We search 15 films that contain silicon for a work function of 4.526 eV, within 0.050 eV, calculating one candidate after another with PBE in CP2K. The table shows the mean nearest-neighbour distance of every candidate, taken from earlier calculations.

| candidate | crystal structure | film | mean nearest-neighbour distance (Å) |
|---|---|---|---|
| AlPd4Si3(100) | – | 11 Å, Al at the surface | 2.4484 |
| TiNbSi4(110) | F222 | 6.2 Å | 2.4559 |
| ZrSi(001) | Cmcm | 17.0 Å | 2.5850 |
| TiIrSi2(001) | P2_1/m | 12.0 Å | 2.4268 |
| MoSiGe(010) | Cmmm | 8.1 Å | 2.5640 |
| HfCo2Si2(100) | I4/mmm | 5.5 Å | 2.3336 |
| TaW2Si2Ge(001) | – | 12 Å, Ta at the surface | 2.6325 |
| ZrSiS(100) | P4/nmm | 12.4 Å | 2.5749 |
| PtSi(001) | Pnma | 6.0 Å | 2.4261 |
| Pt2SiGe(010) | P2_1/m | 5.5 Å | 2.4369 |
| TiNbSi2(100) | Immm | 5.4 Å | 2.5830 |
| CoNiSi2(100) | P2_1 | 13.4 Å | 2.2880 |
| TiSiGe(001) | C2/c | 10.9 Å | 2.5720 |
| W2Si3Ge(010) | Amm2 | 4.6 Å | 2.5758 |
| TiNiSi2(100) | – | 8 Å, Ti at the surface | 2.4005 |

For films that contain silicon, earlier results point to a pattern: when the mean nearest-neighbour distance is larger, the work function is mostly smaller. We choose candidates with that in mind.

We start with TiIrSi2(001): 4.966 eV.

Too high, which points to a larger mean nearest-neighbour distance. MoSiGe(010), at 2.5640 Å, gives 4.520 eV.

So MoSiGe(010) does it: 4.520 eV, reached in two runs.